Among 11 crystals of space group P4/mmm, we want the one whose elastic constant C13 lies within 4.00 GPa of 116.03 GPa. We calculate the elastic constant C13 for one candidate at a time with PET-MAD-S 1.6, using UPET. Previous calculations provide the formation energy for every candidate:

| candidate | formation energy (eV/atom) |
|---|---|
| Rb2CuBiCl6 | −1.44 |
| NaCuICl | −1.02 |
| GaH2F | −0.76 |
| YHfRu2 | −0.64 |
| Ti3Cu2W | −0.04 |
| CsRbF2 | −2.87 |
| Cd6TeSe2S3 | −0.62 |
| Mg3BN3 | −1.02 |
| Nb6PtRh | −0.17 |
| CsKF2 | −2.86 |
| CsAgClF | −1.47 |

Earlier results for crystals of space group P4/mmm show that those with a higher formation energy mostly have a higher elastic constant C13. We use this to guide the choice of the next candidate.

First up is CsKF2, with a calculated elastic constant C13 of 9.78 GPa.

Since the value is too low, the next choice is Cd6TeSe2S3, whose formation energy of −0.62 eV/atom is higher. It yields 43.06 GPa.

The result falls short, so we pick Ti3Cu2W, with a higher formation energy of −0.04 eV/atom. Its result is 117.58 GPa.

This crystal meets the target of 116.03 GPa within the tolerance, so it is the one we were looking for, found after three runs.